To find which of 13 crystals that contain nitrogen has a shear modulus of 165.2 GPa within 5.0 GPa, calculations with PET-MAD-S 1.6 in UPET were carried out candidate by candidate.

The candidates are listed below together with their formation energy, as determined in earlier calculations.

| candidate | formation energy (eV/atom) |
|---|---|
| Zr2Ti3N5 (C2/m) | −1.93 |
| Zr2HfN3 (P2_1/m) | −1.96 |
| Ti6CN5 (P2/m) | −1.86 |
| GaInAsN (Cm) | −0.13 |
| AlGa4P4N (Cm) | −0.52 |
| TiTa2NbN4 (R3m) | −1.30 |
| Sc4AlN5 (I4/m) | −2.01 |
| AlIn3SbN3 (Pmm2) | −0.09 |
| Hf3NbC2N2 (Cm) | −1.45 |
| Ga3SbN4 (Pm) | −0.15 |
| BaSrBrN (R3m) | −1.56 |
| Mg2SiSnN4 (I-4) | −0.91 |
| TiNbCN (P-6m2) | −1.09 |

Earlier results for crystals that contain nitrogen show that those with a higher formation energy mostly have a lower shear modulus. This relation was used to guide the choice of candidates.

First, TiNbCN was calculated, yielding a shear modulus of 92.4 GPa. Too low a result led to the choice of a crystal with a lower formation energy, namely Sc4AlN5 (−2.01 eV/atom), which yielded 166.0 GPa. With this, the sought crystal was found after two runs in total.